CaS (rock salt): finding the right biaxial strain in the (001) plane for a target minimum direct gap

What biaxial strain in the (001) plane puts the minimum direct gap of CaS (rock salt) at 3.140 eV? Within 0.008 eV is good enough. We try settings one by one with optB88-vdW in VASP 6.6.1. The choices are -1.5, -0.75, 0, +0.75 and +1.5 %. Those are the only settings we can run.

Let's begin at +0.75 %. We get 3.163 eV.

The value is too high. To see which way it moves, we need a second run. At −0.75 % it's 3.122 eV.

A linear estimate from the last two runs says about −0.09 %. Closest available is 0 %. It gives 3.160 eV.

We cannot meet the target of 3.140 eV with any setting. The two neighbours −0.75 % and 0 % bracket it. Each one misses. The closer one is −0.75 %, at 3.122 eV. Straight-line interpolation gives about −0.39 %.